Picking out a crystal of wanted Young's modulus from crystals that contain cadmium

We search 11 crystals that contain cadmium for one with a Young's modulus of 35.4 GPa, within 1.0 GPa, computing candidates one by one with r2SCAN in GPAW. Below, each candidate is listed with its formation energy from earlier calculations.

<table>
<tr><th>candidate</th><th>formation energy (eV/atom)</th></tr>
<tr><td>ZnCd3Te3S (Amm2)</td><td>-0.5588</td></tr>
<tr><td>In2CdSnAs2P2 (Fmm2)</td><td>-0.2893</td></tr>
<tr><td>CsRbCd2Br6 (Fm-3m)</td><td>-1.5661</td></tr>
<tr><td>CdZnS2 (P-4m2)</td><td>-0.8954</td></tr>
<tr><td>ZnCd3Te4 (P-43m)</td><td>-0.5591</td></tr>
<tr><td>BeCdGe2As4 (I-4)</td><td>-0.1678</td></tr>
<tr><td>Cd4Te2SeS (Pm)</td><td>-0.6396</td></tr>
<tr><td>ZnAlCdAgS4 (I-4)</td><td>-0.9185</td></tr>
<tr><td>In2CdS4 (I-4)</td><td>-0.7958</td></tr>
<tr><td>Cd2SnPbP4 (I-4)</td><td>-0.0966</td></tr>
<tr><td>CdAg (CsCl type)</td><td>-0.0673</td></tr>
</table>

For crystals that contain cadmium, earlier results mostly pair a higher formation energy with a higher Young's modulus. Candidates are picked with this in mind.

1. Starting from ZnAlCdAgS4, the calculated Young's modulus is 62.6 GPa.
2. The value lies above the target. Next is CsRbCd2Br6, whose formation energy of -1.5661 eV/atom is lower, and it gives 35.8 GPa.

That matches the target of 35.4 GPa, and the search among crystals stops here.